Here's the question: at which strain along [11-20] under uniaxial stress does the volume per atom of ZrHfNbN3 (P-3m1) reach 11.252 Å³, to within 0.007 Å³? We answer it with PET-OMAD-S calculations in UPET 0.3.1. The runs available to us cover -2, -1, 0, +1 and +2 %, and nothing in between.

At 0 %, the first calculation comes out at 11.197 Å³.

With the value too low, and given that stretching a crystal usually gives it more volume, the next setting to try is +2 %. It gives 11.274 Å³.

A straight line through the last two runs hits the target at about +1.4 %. The nearest available setting is +1 %, and there we get 11.237 Å³.

Between +1 % and +2 % the result crosses 11.252 Å³, but those are neighbouring settings and neither lands within the tolerance. We stop here. The best we have is +1 %, giving 11.237 Å³, and a linear estimate puts the crossing at about +1.4 %.